### Target band gap within crystals that contain sodium

This entry searches 12 crystals that contain sodium for a band gap of 2.166 eV. A deviation of 0.200 eV is accepted. Each candidate is calculated in turn with HSE06 in VASP. Relaxation of the structures was done separately, with PBEsol. The mean atomic mass of each candidate is already known. The table lists it.

```
candidate,structure,mean atomic mass (u)
NaHfCuN2,P-4m2,58.6
NaScS2,R-3m,33.0
Na2InH4ClO4,P4/nmm,22.0
Na2GaH4ClO4,P4/nmm,18.3
NaZnCuTe2,P-4m2,81.4
NaScNCl,R3m,29.4
NaLi2AgH8N4,C2,13.1
KNaTe,half-Heusler,63.2
NaLi3B4O8,P1,13.4
NaLiHgTe2,P-4m2,97.1
NaAlTe2,I4/mcm,76.3
NaBiS2,R-3m,74.0
```

Earlier results for crystals that contain sodium show a trend. Those with a higher mean atomic mass mostly have a smaller band gap. This guides the choice of candidate.

The first candidate is NaScNCl. Its band gap comes out as 4.723 eV. The value is too high. The search moves to a higher mean atomic mass. For NaBiS2, with 74.0 u, the result is 2.159 eV. With this result the search is complete after two runs. This crystal is the answer.